Which of 13 crystals that contain tin has a maximum atomic spin moment of 7.08 μB, within 0.20 μB? The maximum atomic spin moment is calculated with PBE+U in VASP 6.6.1, one candidate at a time.

Earlier calculations provide the following volume per atom for the candidates.

```
candidate              volume per atom (Å³)
Eu3Ag8Sn3 (Pnnm)                      24.07
CaCrSnO5 (C2/c)                       13.56
CoSnF4 (P2_12_12_1)                   12.99
SrMnSnO4 (P2_12_12_1)                 16.49
V3In2SnO8 (Cc)                        12.93
EuPtSn (Pnma)                         24.40
Li3Fe2SnO6 (P-1)                      10.03
Na4Eu2SnP4 (Cc)                       26.33
V4SnO12 (C2)                          15.80
FePtSn2O6 (Cmmm)                      12.68
EuAuSn2 (Cmcm)                        27.31
Sr3VSnO7 (I4mm)                       13.96
Na4GdSn6 (P6_3/mmc)                   28.92
```

For crystals that contain tin, earlier results indicate that the maximum atomic spin moment is mostly larger where the volume per atom is larger. This serves as a guide. The search starts with SrMnSnO4, which gives 4.58 μB. The value lies below the target. Next comes Eu3Ag8Sn3, which has a larger volume per atom, namely 24.07 Å³, and gives 6.75 μB. A straight line through the last two results puts the target at a volume per atom of about 25.22 Å³. Of the remaining candidates, EuPtSn is nearest, with 24.40 Å³. It gives 6.73 μB. The rule of thumb fails for EuPtSn, whose result moved away from the target. The volume per atom is therefore only a partial guide, and the search continues. Since the value is too low, the search moves to a larger volume per atom. Na4Eu2SnP4, with 26.33 Å³, gives 6.74 μB. Since the value is too low, the search moves to a larger volume per atom. EuAuSn2, with 27.31 Å³, gives 6.75 μB. To raise the value, a candidate with a larger volume per atom is taken: Na4GdSn6, at 28.92 Å³. The result is 7.04 μB. The target was 7.08 μB. This crystal meets it within the tolerance, so the search stops here.